The aim is a density of 13.314 g/cm³ for AuRhPb4 (I422), within 0.006 g/cm³, and the setting to vary is the strain along [110] under uniaxial stress. Each run is a PBEsol calculation in VASP. My calculations are limited to the following settings: -1.6, -0.8, 0, +0.8 and +1.6 %.

At −1.6 % I obtain 13.430 g/cm³. The value so far is too high. Since stretching a crystal usually lowers its density, I move to 0 %, which gives 13.376 g/cm³. The linear estimate from the last two runs is about +1.84 %. The nearest setting I can use is +1.6 %, and there I obtain 13.316 g/cm³. This is close enough to the target of 13.314 g/cm³, and the search ends after three runs.